Calculations with PBEsol in the unnamed code determine the strain along [0001] under uniaxial stress at which the maximum zone-centre phonon frequency without LO shift of Gd2SeO2 (P-3m1) comes to 433 cm⁻¹, within 1 cm⁻¹. Runs can be performed at -0.75, 0, +0.75 and +1.5 % and at no other setting.

The search begins at 0 %, giving 429 cm⁻¹. Too low, with no direction known from one run. A second run at +1.5 % gives 422 cm⁻¹. By a straight line through the last two results, the target lies at about -0.86 %. Run at the nearest setting, -0.75 %: 433 cm⁻¹. This meets the target within the tolerance, and no further runs are needed.